# Looking through crystals that contain niobium for a crystal of the right longitudinal speed of sound

The question is which of 14 crystals that contain niobium has a longitudinal speed of sound of 5.01 km/s, within 0.10 km/s. The longitudinal speed of sound is calculated for one candidate at a time with PBE in the unnamed plane-wave code. For each candidate we already have the volume per atom from earlier calculations:

| candidate | structure | volume per atom (Å³) |
|---|---|---|
| TaNb3P4 | C2 | 16.0 |
| Ta2Nb3N5 | P-6m2 | 10.9 |
| NbVSi2 | Pmmm | 14.5 |
| NbN | NiAs type | 10.7 |
| NbGe2 | P6_222 | 16.5 |
| NbRuO4 | Cmmm | 11.5 |
| NbVW2 | P2/m | 15.9 |
| Nb3Cr2N5 | C2/m | 10.1 |
| NbSiC2 | P3m1 | 12.4 |
| Ba2ZrNbO6 | Fm-3m | 14.5 |
| NbW | Cmmm | 16.9 |
| NbWMo2 | Cmm2 | 16.4 |
| NbN | wurtzite | 13.2 |
| TaNbN2 | P-6m2 | 10.7 |

Earlier results show that, for crystals that contain niobium, those with a larger volume per atom mostly have a lower longitudinal speed of sound. The choice of candidates follows this. First up is NbN (NiAs type), and its longitudinal speed of sound is 8.35 km/s. The value is above the target. A crystal with a larger volume per atom is needed, so I took NbW (volume per atom of 16.9 Å³), and it gives 5.00 km/s. This crystal matches the target within tolerance, which ends the search.